The aim was to find the share of Mo replaced by Ag that brings the lattice parameter a of MoP2 (Cmc2_1) to 3.173 Å, within 0.003 Å. I calculated it with r2SCAN in VASP. Calculations are possible at 0, 8.33, 12.5 and 25 % only, and at no other setting.

At 0 %, the first run gives 3.165 Å. The first run was at an extreme setting and gave a value that was too low. Only settings on one side of it remain, so I continued with 12.5 %, which gives 3.181 Å. A straight line through the two latest runs points to about 6.2 %. The nearest available setting is 8.33 %, where I obtained 3.167 Å. No available setting meets the target. The results for the neighbouring settings 8.33 % and 12.5 % enclose 3.173 Å, yet both fall outside the tolerance. I list 8.33 % as the closest, with 3.167 Å, and linear interpolation between the two gives about 10.1 %.